We search among 14 crystals that contain silicon for one with a band gap of 3.99 eV. A difference of 0.20 eV is allowed. Each candidate is calculated in turn with r2SCAN+D4 in the unnamed code.

The table shows the volume per atom for each candidate. These values come from earlier calculations.

```
candidate	structure	volume per atom (Å³)
SiC	P6_3mc	10.3
MgAg2SiS4	Pmn2_1	21.3
BaLi2Si4	Ima2	23.2
SiC	R3m	10.3
Si3N4	P31c	10.4
CuSiO3	Pmn2_1	11.8
Cs2BaSi4	Ima2	35.1
Al2Ga2SiO8	C2/m	10.0
SiSe2	C222_1	28.0
GaCuSiO4	Cc	11.1
CuAgSi4P6	Cm	18.4
Sr3SiO	Pnma	25.5
SrSiO3	cubic perovskite	9.7
SiO2	P4_2/mnm	7.7
```

Among crystals that contain silicon, a larger volume per atom mostly goes with a smaller band gap. Earlier results show this. It guides our choice.

We begin with SiC (P6_3mc) and obtain 2.60 eV.

Too low. We need a smaller volume per atom, so we take SrSiO3 (9.7 Å³). It gives 3.87 eV.

With this crystal the search is complete.